For WS2 (P6_3/mmc), the question is which number of layers brings the electron affinity to 3.4 eV, within 0.1 eV. This is answered by calculations with HSE06@PBE in GPAW. All structures used here were relaxed beforehand with PBE+D3(BJ). Runs are limited to 1, 2, 3 and 5 layers, and no intermediate settings are available.

At 5 layers, the starting point, the result is 3.8 eV.
At the extreme setting used first, the value was too high. Settings on one side are therefore the only ones left, and 3 layers was tried next. It gave 3.7 eV.
The direction was correct, but the step was not large enough, so a run at 1 layer follows. It yields 3.4 eV.
At 1 layer we obtain 3.4 eV, which meets the target. In total, three runs were needed.